Goal: the share of Se replaced by S where BiSbTe2Se (R3m)'s lattice parameter c comes to 10.02 Å, within 0.01 Å. Calculations are done with PBE+D3(BJ) in VASP. Runs are possible only at 0, 33.3, 66.7 and 100 %.

The calculation at 33.3 % comes first. It gives 10.11 Å. This is too high. One run does not show which way to go. So a second run is made at 100 %. It gives 10.02 Å. This meets the target 10.02 Å. No further runs are needed.